## The biaxial strain in the (100) plane at which GaInS3 (C2/m) reaches a target band gap

The aim is to find the biaxial strain in the (100) plane at which the band gap of GaInS3 (C2/m) reaches 0.40 eV, to within 0.02 eV. This is determined from calculations with PBE in SIESTA. Runs can be carried out at -2, -1, 0, +1 and +2 %, and nowhere in between.

The search begins at 0 %, which gives 0.51 eV.

As the result is too high and the direction is not yet known, a further run is made at +2 %. This gives 0.40 eV.

The result is within the tolerance, and no further runs are needed.